At which share of Ga replaced by In does the lattice parameter c of Ga2O3 (R-3c) come to 14.2103 Å, within 0.0500 Å? This is answered with PBEsol in VASP. Runs are available only at 0, 25, 50, 75 and 100 %.

The first setting is 25 %. It gives 13.6999 Å.

This is below the target. A second run, at 75 %, is needed to find the direction. It gives 14.2294 Å.

The result is close enough to the target. The search took two runs.